Finding a crystal with a given formation energy among crystals that contain hafnium

Let us find, among 11 crystals that contain hafnium, one whose formation energy is -0.9825 eV/atom within 0.1000 eV/atom. We calculate the candidates one by one with LDA in ABINIT 10.8.3.

The candidates and their known mean atomic mass are as follows.

| candidate | structure | mean atomic mass (u) |
|---|---|---|
| ZrHf3O8 | P2/m | 62.9 |
| ZrHf2TiO8 | P-42m | 52.0 |
| MgHf2ZnO6 | R3 | 54.3 |
| HfTa2C3 | I4/mmm | 96.1 |
| HfTiN2 | P-6m2 | 63.6 |
| Hf3TiO8 | Pmm2 | 59.3 |
| HfWO5 | Pmn2_1 | 63.2 |
| ZrHf2TiS8 | P-42m | 62.7 |
| HfSiO4 | I-4m2 | 45.1 |
| HfPd2 | I4/mmm | 130.4 |
| ZrHf2TiSe8 | P-42m | 94.0 |

Among crystals that contain hafnium, a higher mean atomic mass has mostly gone with a higher formation energy in earlier results, which tells us where to look.

As a first try we take HfTa2C3. The calculated formation energy is -0.8515 eV/atom. That's above the target. Next is ZrHf2TiSe8, whose mean atomic mass is lower at 94.0 u, and it gives -1.0300 eV/atom. The result is close enough, so the search can stop here with this crystal.